Calculations with MACE-MPA-0 in MACE 0.3.16 were made, one candidate at a time, to find which of 9 crystals of space group P4/mmm that contain copper had a transverse speed of sound of 2.9 km/s within 0.1 km/s. For each candidate the volume per atom was known from earlier calculations, as listed in the following table.

```
candidate  volume per atom (Å³)
Ti4CuPd                    18.5
CuPt                       13.8
Al4CuRu                    16.6
Mg2ZnCuO4                   9.8
AlCo6Cu                    11.3
Co2NiCu                    11.2
MnCuAg2                    16.0
Ti2AlCu                    15.1
La2GaCu                    25.5
```

Among crystals of space group P4/mmm that contain copper, earlier results had shown that the transverse speed of sound was mostly lower where the volume per atom was larger. The candidates were picked with this in mind.

For CuPt, the first candidate, the transverse speed of sound came out as 2.0 km/s. The result was too low. Next came Mg2ZnCuO4, with a smaller volume per atom of 9.8 Å³, which gave 3.9 km/s. From the last two results, a linear estimate placed the target near a volume per atom of 11.9 Å³. The candidate closest to this, AlCo6Cu with 11.3 Å³, gave 2.9 km/s. That result was within the tolerance, and the search among the crystals ended with this one.